Using r2SCAN+D3(BJ) in VASP 6.6.1, I searched for the strain along [010] under uniaxial stress at which H2SeO4 (P2_12_12_1) has a volume per atom of 10.79 Å³, to within 0.01 Å³. The available runs cover -0.5, 0, +0.5 and +1 % and nothing in between.

At 0 % the result is 10.83 Å³.

At this point the value was too high, and it is known that stretching a crystal usually gives it more volume. Following that, I tried -0.5 %, which gave 10.79 Å³.

This lies close enough to the target of 10.79 Å³, and I stopped after two runs.